This section determines, by r2SCAN calculations in VASP, the strain along [111] under uniaxial stress for which the volume per atom of LaAlO3 (cubic perovskite) is 10.774 Å³, within 0.010 Å³. The admissible settings for a run are limited to -1.6, -0.8, 0, +0.8 and +1.6 %.

The initial run is made at 0 % and gives 10.835 Å³. At this stage the result was too high. It is known that stretching a crystal usually gives it more volume. Accordingly, the search moved to -1.6 %, where the calculated value was 10.727 Å³. The straight line through the two most recent points crosses the target at about -0.90 %. A run at -0.8 %, the nearest available setting, gives 10.780 Å³. As this is within the tolerance of the target value, no further runs were made. The search required three runs.